TiPt2Se6 (P-3m1): finding the biaxial strain in the (0001) plane that gives a target density

To find the biaxial strain in the (0001) plane at which TiPt2Se6 (P-3m1) has a density of 8.371 g/cm³, within 0.020 g/cm³, a series of PBE+D3(BJ) calculations was run in VASP. Only the settings -2.4, -1.2, 0, +1.2 and +2.4 % were available for the runs.

The first run, at 0 %, gives 8.210 g/cm³. At this point the result is too low. It is known that stretching a crystal usually lowers its density. This points the search toward −2.4 %, where the value is 8.375 g/cm³. This is within the tolerance of the target, so the search ends here.